### How to find the pressure that gives Y (hcp) a wanted bulk modulus

Our question is simple to state: what pressure brings the bulk modulus of Y (hcp) to 52.8 GPa, to within 0.5 GPa? Calculations with PBEsol in VASP 6.6.1 will tell us. Runs are available at 0, 1, 2 and 4 GPa and at no other settings.

The first run, at 0 GPa, gives 42.3 GPa. The value from the first run, made at the end of the range, is too low. The remaining settings all lie on one side, so 1 GPa comes next. It yields 44.8 GPa.

The straight line through our last two points crosses the target near 4.2 GPa. Running at 4 GPa, the closest setting, gives 52.5 GPa. This result is close enough to the target, so the search stops after three runs.